Matching a set value of ionisation energy in a screen of films that contain arsenic

The search concerned 8 films that contain arsenic. An ionisation energy of 4.75 eV, with a tolerance of 0.02 eV, was to be found, and the candidates were calculated one at a time at the r2SCAN+D3(BJ)-ATM level with the unnamed code. The calculations were based on structures relaxed in advance with PBE.

From earlier calculations, the following values of band gap are available for the candidates.

```
candidate,crystal structure,film,band gap (eV)
AlInAs2(11-20),R3m,4.2 Å,2.069
InAs(110),–,"13 Å, As at the surface",0.780
Al2Ga3AsP4(11-20),R3m,7.9 Å,1.568
In3As2P(110),–,"13 Å, P at the surface",0.771
Ga3As2P(100),Imm2,4.0 Å,1.980
In3SbAs2(110),–,"13 Å, Sb at the surface",0.548
Ga5As4P(11-20),R3m,6.0 Å,0.598
Al5GaAs6(10-10),P31m,6.1 Å,1.188
```

The selection is guided by earlier results for films that contain arsenic, in which a larger band gap mostly went with a higher ionisation energy. The calculations began with Ga5As4P(11-20), whose ionisation energy came out as 5.33 eV. Since the last result was too high, a candidate with a smaller band gap was taken. For In3SbAs2(110) (0.548 eV), 4.75 eV was obtained. This crystal meets the tolerance and is recorded as the result of the search, which required two runs.